Search among crystals of three elements for a target minimum direct gap

Candidates: 11 crystals of three elements. Wanted: a minimum direct gap of 1.0 eV, allowing 0.1 eV. Each is calculated in turn with revTPSS in VASP. Structures were relaxed beforehand with HSE06.

Each candidate's mean atomic mass, known beforehand, is listed below.

| candidate | structure | mean atomic mass (u) |
|---|---|---|
| CdPb5S6 | C2/m | 112 |
| CdSn5S6 | C2/m | 75 |
| Ag2SiSe3 | Cmc2_1 | 80 |
| CaSnO3 | I4/mcm | 41 |
| ScCuS2 | R-3m | 43 |
| SnPbO3 | I4/mcm | 75 |
| Sr2MgSb2 | Cmc2_1 | 89 |
| Ga3Sb2As5 | Imm2 | 83 |
| Ca4Bi2O | I4/mmm | 85 |
| MgGeS3 | R-3 | 39 |
| YCuS2 | R-3m | 54 |

Guide for the search: among crystals of three elements, the mean atomic mass and the minimum direct gap have mostly moved in opposite directions in earlier results, a higher mean atomic mass going with a smaller minimum direct gap.

1. First candidate: MgGeS3, minimum direct gap 1.3 eV.
2. Too high, so next a crystal with a higher mean atomic mass: YCuS2 (mean atomic mass 54 u), which gives 2.4 eV.
3. The result for YCuS2 runs counter to the rule and away from the target, which shows the mean atomic mass is not all that matters. The search goes on. Since the last result is too high, tried Sr2MgSb2 (a higher mean atomic mass, 89 u) and got 1.2 eV.
4. The value is too high, so the next pick has a higher mean atomic mass. CdPb5S6, with 112 u, gives 0.9 eV.

This is the crystal sought (target 1.0 eV). Search stopped after four runs.